Which of the crystals of space group I4/mmm that contain silicon reaches a target Debye temperature

Candidates from a set of 13 crystals of space group I4/mmm that contain silicon are calculated one at a time with PET-OMAD-S in UPET 0.3.1, until one shows a Debye temperature of 562.78 K within 10.00 K.

Earlier calculations report the volume per atom of all candidates, and the table below summarises these values.

```json
[
  {"candidate": "YCo2Si2", "volume per atom (Å³)": 14.191},
  {"candidate": "LaRu2Si2", "volume per atom (Å³)": 17.380},
  {"candidate": "SrCu2Si2", "volume per atom (Å³)": 16.828},
  {"candidate": "CaPd2Si2", "volume per atom (Å³)": 17.009},
  {"candidate": "SrPd2Si2", "volume per atom (Å³)": 18.063},
  {"candidate": "ScNi2Si2", "volume per atom (Å³)": 13.555},
  {"candidate": "LaNi2Si2", "volume per atom (Å³)": 15.836},
  {"candidate": "BaZn2Si2", "volume per atom (Å³)": 19.809},
  {"candidate": "YNi2Si2", "volume per atom (Å³)": 14.572},
  {"candidate": "VW4Si10", "volume per atom (Å³)": 13.215},
  {"candidate": "SrCo2Si2", "volume per atom (Å³)": 15.871},
  {"candidate": "LuOs2Si2", "volume per atom (Å³)": 16.076},
  {"candidate": "SrAu2Si2", "volume per atom (Å³)": 19.370}
]
```

Earlier results for crystals of space group I4/mmm that contain silicon show that those with a larger volume per atom mostly have a lower Debye temperature, and this trend guides the choice among the candidates.

We start with LuOs2Si2, whose Debye temperature comes out at 308.12 K.

Since the result is too low, the next candidate has a smaller volume per atom. For VW4Si10 (13.215 Å³), we obtain 594.02 K.

The straight line through the last two results meets the target at a volume per atom of about 13.528 Å³, so ScNi2Si2, with 13.555 Å³, comes next. It gives 453.71 K.

Search terminated without result. From the results so far and the search rule, the sought crystal should have a volume per atom between 13.215 Å³ and 13.555 Å³. None of the untried candidates falls in this interval. Closest value obtained: 594.02 K, for VW4Si10.